We search 11 crystals that contain ruthenium for one with a formation energy of -0.716 eV/atom, give or take 0.030 eV/atom, running PBE in GPAW for one candidate at a time. Below, the table gives each candidate with its mean nearest-neighbour distance from earlier calculations.

| candidate | mean nearest-neighbour distance (Å) |
|---|---|
| AlCoRu (I4mm) | 2.53 |
| NbRu3 (Cu3Au type) | 2.75 |
| Ru4SiSn3 (R3) | 2.54 |
| RuMo7 (P2/m) | 2.70 |
| ZrRuN2 (R-3m) | 2.20 |
| SrRuO3 (I4/mcm) | 2.11 |
| TaRu11 (R32) | 2.65 |
| LiRu2W (Heusler) | 2.62 |
| CoRu (Cmmm) | 2.55 |
| Ti2RuMo (P2/m) | 2.61 |
| PtRu5 (R32) | 2.68 |

For crystals that contain ruthenium, earlier results link a larger mean nearest-neighbour distance to a higher formation energy in most cases. That guides which candidate comes next.

Starting candidate Ti2RuMo. Result: -0.250 eV/atom. Too high. We pick AlCoRu with a smaller mean nearest-neighbour distance of 2.53 Å and obtain -0.267 eV/atom. The result lies above the target. Next is ZrRuN2, whose mean nearest-neighbour distance is smaller (2.20 Å), and it yields -0.712 eV/atom. This is the crystal we want, and the search ends.